The question is which of 12 crystals with the fluorite structure has an elastic constant C11 of 208.8 GPa, to within 10.0 GPa. The elastic constant C11 is calculated for one candidate at a time with PBE in GPAW. From earlier work, the mean nearest-neighbour distance of each candidate is as follows.

```
candidate  mean nearest-neighbour distance (Å)
SrCl2                                   3.0516
NiAs2                                   2.5398
ZrSe2                                   2.8543
NbH2                                    1.9701
TiO2                                    2.0937
LuH2                                    2.1726
CaCl2                                   2.9180
FeCu2                                   2.4270
BaCl2                                   3.1978
CeO2                                    2.3686
PbCl2                                   3.0555
ZrS2                                    2.7094
```

As a guide: in earlier results for crystals with the fluorite structure, a larger mean nearest-neighbour distance usually came with a lower elastic constant C11.

1. First up is BaCl2, which gives 51.5 GPa.
2. That is too low, so a crystal with a smaller mean nearest-neighbour distance is next: ZrS2, whose mean nearest-neighbour distance is 2.7094 Å. It gives 209.4 GPa.

This crystal meets the target of 208.8 GPa, so no further candidates need checking.